Goal: an effective electron mass of 0.187 mₑ (tolerance 0.005 mₑ) among 9 crystals of space group Pm-3m. Method: GLLB-SC in GPAW 26.7.0, one candidate per run. I took the structures from an earlier relaxation at the PBEsol level. Earlier calculations provide the band gap for all candidates. I list them here.

| candidate | band gap (eV) |
|---|---|
| Sr3CaS4 | 4.777 |
| Sr4Te3S | 3.572 |
| Mg3AsH3 | 4.408 |
| Na4Br3Cl | 8.215 |
| K3IO | 4.414 |
| Ca3AsN | 2.250 |
| Mg3CdO4 | 2.971 |
| K3BrO | 4.388 |
| Sr3PbSe4 | 2.203 |

For crystals of space group Pm-3m, earlier results show that a larger band gap mostly goes with a larger effective electron mass, and I choose the next candidate on that basis.

I started with Na4Br3Cl and obtained 0.389 mₑ.

To bring the value down, I picked K3BrO, with a smaller band gap (4.388 eV), and got 0.478 mₑ.

Contrary to the rule of thumb, K3BrO lies further from the target. The band gap is evidently not all that counts, and I went on with further candidates. Since the value exceeds the target, I took Sr3PbSe4, whose band gap is smaller at 2.203 eV. The result was 0.187 mₑ.

This is the crystal the search was meant to find, and no further candidates need checking.